Screening crystals that contain aluminium for a target effective hole mass

Goal: find which of 9 crystals that contain aluminium has an effective hole mass of 1.660 mₑ, within 0.020 mₑ. We calculate the effective hole mass one candidate at a time with PBE in VASP 6.6.1.

The band gaps of the candidates come from earlier calculations and are listed below.

| candidate | structure | band gap (eV) |
|---|---|---|
| Al3In2As3P2 | Cm | 1.091 |
| LuSc2Al3O9 | Cmmm | 1.588 |
| AlGa5N6 | P31m | 2.090 |
| Sc3Al2N5 | Immm | 0.548 |
| HfAl2SnO6 | P4/mmm | 1.669 |
| ScAlGaN3 | Cmmm | 0.400 |
| AlIn3P4 | P3m1 | 0.929 |
| Al3Ga3As2P4 | Pmm2 | 1.359 |
| LaAl2BO6 | R32 | 2.898 |

The choice follows a trend from earlier results: in crystals that contain aluminium, the band gap and effective hole mass mostly rise together, so a larger band gap points to a larger effective hole mass.

HfAl2SnO6 goes first, with an effective hole mass of 0.389 mₑ.

Too low. We pick LaAl2BO6 with a larger band gap of 2.898 eV and obtain 1.652 mₑ.

That matches 1.660 mₑ, and the search ends with this crystal after two runs.